A crystal with the wanted defect formation energy among sodium vacancies

We looked for a crystal with a defect formation energy of 2.2 eV, give or take 0.1 eV, among 14 sodium vacancies. Candidates were calculated one by one with SevenNet-0 in SevenNet 0.13.0. Here is the outward shift of the neighbours for each candidate, taken from earlier calculations.

| candidate | crystal structure | defect | mean outward shift of neighbours (Å) |
|---|---|---|---|
| Na4LiF5 | R-3m | Na vacancy (site 1 of 2), cell of 29 atoms | 0.162 |
| Na6GeSe | P-6m2 | Na vacancy (9-fold site), cell of 23 atoms | -0.291 |
| NaAlSi | P4/nmm | Na vacancy, cell of 23 atoms | -0.047 |
| NaCd3 | Fm-3m | Na vacancy, cell of 31 atoms | -0.379 |
| NaS2 | I-42d | Na vacancy (6-fold site), cell of 23 atoms | 0.038 |
| Na4Li2MnCl8 | I4/mmm | Na vacancy, cell of 29 atoms | 0.014 |
| NaLaSeO | R3m | Na vacancy, cell of 27 atoms | 0.051 |
| Na5ReO6 | C2/m | Na vacancy (site 1 of 3), cell of 35 atoms | 0.069 |
| Na5AgF6 | P2/m | Na vacancy (site 3 of 3), cell of 23 atoms | 0.132 |
| Na2NbBiO6 | R3 | Na vacancy (site 1 of 2), cell of 29 atoms | 0.089 |
| NaRhO2 | R-3m | Na vacancy, cell of 27 atoms | 0.064 |
| KNaSb2O6 | R3 | Na vacancy, cell of 39 atoms | 0.053 |
| Na4AuPd3Pb4 | C222 | Na vacancy, cell of 23 atoms | -0.061 |
| NaScO2 | R-3m | Na vacancy, cell of 27 atoms | 0.068 |

Since earlier results for sodium vacancies show a larger outward shift of the neighbours mostly going with a higher defect formation energy, the search follows that pattern when choosing candidates.

We start with the Na vacancy in NaCd3, which gives -0.2 eV.

Since that is too low, we pick the Na vacancy in Na4LiF5, whose outward shift of the neighbours is larger at 0.162 Å. Its result is 5.3 eV.

Drawing a straight line through the last two points, the target should sit near an outward shift of the neighbours of -0.143 Å. The Na vacancy in Na4AuPd3Pb4 is nearest among those left, with -0.061 Å, and comes out at 0.7 eV.

A straight line through the last two results puts the target at an outward shift of the neighbours of about 0.012 Å. Of the crystals left, the Na vacancy in Na4Li2MnCl8 comes nearest (0.014 Å) and gives 2.9 eV.

Since that is too high, we pick the Na vacancy in NaAlSi, whose outward shift of the neighbours is smaller at -0.047 Å. Its result is 0.8 eV.

We stopped here without finding a suitable crystal. Judging by the data collected and the rule that guided the choices, an outward shift of the neighbours from -0.047 Å to 0.014 Å is what's needed. None of the candidates not yet computed sits in that window. The best we got was 2.9 eV, for the Na vacancy in Na4Li2MnCl8.